For PbS (rock salt), the share of S replaced by Te is to be found at which the density equals 7.85 g/cm³ within 0.03 g/cm³. To this end, a series of calculations is performed in VASP with r2SCAN. Runs were possible at 0, 25, 50, 75 and 100 % only, and the discussion below is confined to these settings.

The first calculation, at 100 %, gives 8.01 g/cm³. An extreme setting was chosen for the first run, and the result exceeds the target. Consequently the search is confined to one side of the range. The next run, at 50 %, returns 7.71 g/cm³.

A linear estimate based on the last two runs places the target near 73 %. The closest setting that can be used is 75 %, and there the result is 7.85 g/cm³. This lies within the tolerance, and the search therefore ends after three runs.